This section determines the share of In replaced by Ga at which the band gap of Sc2AlIn3N6 (C2/m) reaches 2.159 eV, within 0.002 eV. The question is answered by calculations with LDA in VASP. The set of permitted settings comprises 0, 33.3, 66.7 and 100 % and nothing beyond these.

At 66.7 %, the first run produces a value of 2.131 eV. As the value is too low and the direction of change is not yet known, a second run at 0 % is performed, with a result of 2.165 eV. Since the runs at 0 % and 66.7 % enclose the target, a setting between them, 33.3 %, is chosen next. It yields 2.160 eV. This value lies within the tolerance, and the search concludes. Interpolating between the calculated points, the target of exactly 2.159 eV would be reached at approximately 34.5 %.